Among 10 films that contain gallium, I am looking for one with an ionisation energy of 4.4 eV, within 0.1 eV. I calculate the ionisation energy one candidate at a time with PBEsol in the unnamed plane-wave code.

I start from earlier calculations, which give the mean nearest-neighbour distance for every candidate:

| candidate | crystal structure | film | mean nearest-neighbour distance (Å) |
|---|---|---|---|
| Ga4BSb2As3(11-20) | R3m | 8.0 Å | 2.383 |
| Al2Ga2SiO8(001) | C2/m | 14.9 Å | 1.783 |
| GaCuO2(11-20) | R-3m | 4.5 Å | 1.839 |
| Ga2PN(11-20) | P3m1 | 7.0 Å | 1.999 |
| AlGa4SbAs4(010) | Cm | 8.2 Å | 2.457 |
| AlGa2Sb3(110) | C222_1 | 5.8 Å | 2.622 |
| GaInBiAs(11-20) | R3m | 6.6 Å | 2.565 |
| Ga3As2P(100) | Imm2 | 3.9 Å | 2.336 |
| Y2GaInN4(11-20) | R-3m | 6.7 Å | 2.104 |
| GaInF6(11-20) | R-3 | 7.8 Å | 1.880 |

Among films that contain gallium, earlier results show that a larger mean nearest-neighbour distance mostly goes with a lower ionisation energy. I let this guide which candidate to try. The first calculation, for Ga3As2P(100), gives 5.3 eV. The value is above the target. I therefore chose GaInBiAs(11-20), with its larger mean nearest-neighbour distance of 2.565 Å, and got 4.5 eV. This is the crystal I was looking for, so the search ends after two runs.